Selection from crystals that contain aluminium by minimum direct gap

Which of 10 crystals that contain aluminium has a minimum direct gap of 3.598 eV, within 0.100 eV? We calculate the minimum direct gap one candidate at a time with PBEsol in CP2K 2026.2. Before the calculations, each crystal structure was relaxed with r2SCAN.

The mean atomic mass of each candidate is already known and listed below.

```
candidate         mean atomic mass (u)
AlIn3O6 (R-3)                    46.74
AlGa2InP4 (R3m)                  50.64
LaLuAl2O6 (R32)                  46.38
Y3Ta2Al3O14 (C2)                 42.43
TaAlO4 (I4_1md)                  45.32
Al2SbAs (P3m1)                   62.66
Al2In3As3P2 (Cm)                 68.51
Al2B3As5 (C2)                    46.10
ScAlN2 (I-42d)                   24.99
Al3InAsP3 (Cm)                   45.45
```

For crystals that contain aluminium, a smaller minimum direct gap has mostly been found together with a higher mean atomic mass, and the selection relies on this.

The first candidate is Al3InAsP3, with a minimum direct gap of 1.689 eV. This is too low, so a crystal with a lower mean atomic mass follows: Y3Ta2Al3O14, with 42.43 u. It gives 3.589 eV. No further candidates need to be examined, since this crystal meets the tolerance.